For Ta (bcc), we look for the share of Ta replaced by Ag that brings the density of states near the Fermi level to 1.322 states/eV per atom, within 0.050 states/eV per atom. The runs are done with PBEsol in VASP 6.6.1. Runs can only be done at 0, 12.5, 75 and 100 %. Nothing in between is available.

Starting at 100 %, the calculation returns 0.303 states/eV per atom.
Run 1 was at an end of the available range. The value was too low. The search continues on the one remaining side. Setting 75 % gives 0.570 states/eV per atom.
The linear estimate from the last two runs puts the target near 5 %. We run at 0 %, the closest setting, and obtain 1.337 states/eV per atom.
The target of 1.322 states/eV per atom is met within the tolerance, and the search finishes after three runs.